The target is a volume per atom of 24.42 Å³, within 0.70 Å³. The candidates are 10 crystals of space group Amm2 that contain phosphorus. Each run uses r2SCAN+D3(BJ) in the unnamed code on one candidate. The mean atomic mass is known for all candidates. The table lists it.

| candidate | mean atomic mass (u) |
|---|---|
| Ag5PS4I2 | 79.4 |
| Al3PN2 | 23.3 |
| Al2PN | 24.7 |
| Sr4Bi2PN | 101.7 |
| B2PN | 16.7 |
| Ga3PN2 | 44.7 |
| Sr4In2PN | 78.1 |
| Ga2PN | 46.1 |
| Al2In2As3P | 67.4 |
| B3PN2 | 15.2 |

Within crystals of space group Amm2 that contain phosphorus, the volume per atom is mostly larger where the mean atomic mass is higher. This rule from earlier results directs the search.

B3PN2 is calculated first. It gives 11.25 Å³. The result is too low. So the search turns to a higher mean atomic mass. The choice is Sr4In2PN, at 78.1 u. Its result is 29.37 Å³. By a straight line through the last two points, the target lies near a mean atomic mass of 60.9 u. Of the candidates left, Al2In2As3P is closest, with 67.4 u. It yields 24.49 Å³. This is within the tolerance. This crystal is the one sought.